The question addressed here is what biaxial strain in the (0001) plane gives In6WO12 (R-3) a minimum direct gap of 1.760 eV, within 0.020 eV. It is answered by a sequence of LDA calculations in SIESTA 5.4.2. Relaxation of the crystal structures had been carried out beforehand with PBEsol. Calculations are available only at the following settings: 0, +1.5, +3 and +4.5 %.

The first run, at +1.5 %, gives 2.039 eV. The value is too high, and one run alone does not indicate how the setting should change. A second calculation at +3 % yields 1.891 eV. A straight line through the last two runs reaches the target at about +4.3 %. The nearest available setting is +4.5 %, which gives 1.760 eV. This value meets the target of 1.760 eV within the tolerance, which concludes the search.